Finding a crystal with a chosen effective hole mass among crystals that contain gallium

The task is to find, among 14 crystals that contain gallium, a crystal with an effective hole mass of 0.91 mₑ, to within 0.04 mₑ. Each candidate is calculated separately with PBEsol in ABINIT. The minimum direct gap of each candidate has been calculated before. These results are collected below.

```
candidate   structure  minimum direct gap (eV)
Ga5As2P3          R3m                     1.02
LuGaO3       P6_3/mmc                     2.73
AlGa4In3P8         Pm                     0.99
Ga2In2AsP3       Pmm2                     0.52
LiGaTe2         I-42d                     1.73
ScGaIn4N6        C2/m                     0.48
YScGaN3          Imm2                     1.56
Sc3Al2GaN6         Cm                     2.63
Al2GaAsP2          Cm                     1.57
Al2Ga2SiO8       C2/m                     3.38
GaAl3N4          C2/m                     2.74
AlGa2In3N6       P3m1                     0.47
Ga4InN5           I-4                     1.18
Al3Ga2InN6       P3m1                     1.00
```

For crystals that contain gallium, earlier results suggest a pattern. Where the minimum direct gap is larger, the effective hole mass is mostly larger as well. We let this guide the search.

1. Our first calculation is for Ga4InN5. The effective hole mass is 0.29 mₑ.
2. Too low. To bring the value up, we move to a larger minimum direct gap. The next candidate is LiGaTe2 with 1.73 eV, and it gives 0.33 mₑ.
3. The value is below the target. We therefore choose LuGaO3, which has a larger minimum direct gap of 2.73 eV, and obtain 1.15 mₑ.
4. Drawing a straight line through the last two results, we expect the target near a minimum direct gap of 2.44 eV. The closest remaining candidate is Sc3Al2GaN6 at 2.63 eV, and it gives 0.57 mₑ.

In all, four runs were made, and none produced the crystal we were after. The rule that steered the search, read together with these results, places the wanted minimum direct gap between 2.63 eV and 2.73 eV. No untried candidate has a value there. The closest was LuGaO3, at 1.15 mₑ.